The aim is to find the biaxial strain in the (001) plane at which BaSrTi2O6 (I4mm) has a density of 5.493 g/cm³, to within 0.010 g/cm³. I use r2SCAN in VASP 6.6.1. The settings I can compute are limited to -2.4, -1.2, 0, +1.2 and +2.4 %.

Starting at +2.4 %, I get 5.413 g/cm³. Result so far: too low. It is known that stretching a crystal usually lowers its density, which points to 0 %. That run gives 5.553 g/cm³. From a straight line through the last two points, the target lies at roughly +1.0 %. I use +1.2 % and get 5.488 g/cm³. That is within the tolerance, so the search ends here.